### Screening crystals that contain germanium by effective electron mass

We calculate the effective electron mass of 13 crystals that contain germanium one by one with PBE in VASP until one reaches 0.558 mₑ within 0.010 mₑ.

Earlier calculations give the band gap of each candidate, as the following table lists.

\begin{tabular}{lr}
\hline
candidate & band gap (eV) \\
\hline
Zr6SiGeO16 (C2) & 4.003 \\
GeTe (R3m) & 0.549 \\
HfGe2SnO8 (Cm) & 2.136 \\
Hf3Ge3N8 (Imm2) & 0.800 \\
HfGeO4 (Pnc2) & 3.035 \\
Ge3SnTe2SeS (Pm) & 0.598 \\
Mg2Zn2GeO5 (R3m) & 0.712 \\
Ge2CO6 (C2) & 3.486 \\
ZrHfGe2O8 (Pmmm) & 0.947 \\
Hf3GeO8 (Cmmm) & 2.388 \\
Mg2SiGeO6 (Cm) & 3.172 \\
Si3GeO8 (R3m) & 4.594 \\
Ge5Te4S (Cm) & 0.577 \\
\hline
\end{tabular}

Among crystals that contain germanium, a larger band gap mostly goes with a larger effective electron mass, according to earlier results. The search uses this to pick the next candidate. The first candidate is Ge3SnTe2SeS, and its effective electron mass comes out as 0.391 mₑ. This is too low, so we turn to a crystal with a larger band gap: ZrHfGe2O8, with 0.947 eV, which gives 0.255 mₑ. Contrary to the rule of thumb, ZrHfGe2O8 takes the result further from the target, which shows that the band gap is not all that counts. To bring the result up, we take a crystal with a larger band gap, namely Hf3GeO8 at 2.388 eV. Its result is 0.553 mₑ. This crystal meets the target of 0.558 mₑ, and the search stops.